## Biaxial strain in the (11-20) plane as a control parameter for the density of Zn2Hg2SeS3 (P3m1)

At which biaxial strain in the (11-20) plane does the density of Zn2Hg2SeS3 (P3m1) reach 5.960 g/cm³, within 0.010 g/cm³? This section answers the question with PET-OMat-S calculations in UPET 0.3.1. Calculations are available only at -1.2, 0, +1.2 and +2.4 %.

At 0 %, the starting point, the value is 6.038 g/cm³.

So far the value is too high. It is known that stretching a crystal usually lowers its density. The next run accordingly used +1.2 % and obtained 5.962 g/cm³.

The value falls within the tolerance, which ends the search after two runs.